### Setting share of P replaced by Sb so that BP (zinc blende) has the wanted lattice parameter a

At which share of P replaced by Sb does the lattice parameter a of BP (zinc blende) reach 4.522 Å, within 0.040 Å? We answer this with PBE+D4 calculations in CP2K 2026.2. We can only run the calculations at 0, 25, 50, 75 and 100 %.

First setting: 50 %. Result: 4.863 Å. That is too high. One run does not show which way to go, so a second run follows at 75 %. It gives 5.047 Å.

The linear estimate from the last two runs puts the target near 4 %. We run at 0 %, the closest setting available, and get 4.496 Å. The result matches the target within the tolerance, so we stop here.